Crystals that contain sodium: locating a crystal with a prescribed mean nearest-neighbour distance

Among 9 crystals that contain sodium, the aim was to find one with a mean nearest-neighbour distance of 2.5908 Å within 0.0500 Å. The mean nearest-neighbour distance was calculated for one candidate at a time with vdW-DF-cx in VASP. Known values of the mean atomic mass for all candidates were as follows.

| candidate | structure | mean atomic mass (u) |
|---|---|---|
| NaIn3 | Cu3Au type | 91.86 |
| Na4Se5S | Cm | 51.89 |
| Na2Se2S | Cmc2_1 | 47.20 |
| NaN3 | C2/m | 16.25 |
| NaZnCO3F | P-6m2 | 23.91 |
| Na2Se3 | Cmc2_1 | 56.58 |
| Na4SeS5 | Cm | 33.12 |
| Na2S3 | Cmc2_1 | 28.43 |
| NaAg2 | cubic Laves | 79.58 |

Earlier results for crystals that contain sodium had shown a tendency for those with a higher mean atomic mass to have a larger mean nearest-neighbour distance as well, and the search made use of this.

The first candidate was NaN3, for which the mean nearest-neighbour distance came out as 1.5124 Å.

The result was too low, so a crystal with a higher mean atomic mass was chosen next: Na2Se3, with a mean atomic mass of 56.58 u. It gave 2.6991 Å.

A straight line through the last two results placed the target at a mean atomic mass of about 52.90 u. Of the remaining candidates, Na4Se5S came closest (51.89 u) and gave 2.6193 Å.

This value agreed with the target of 2.5908 Å within the tolerance, and the crystal was taken as the one sought.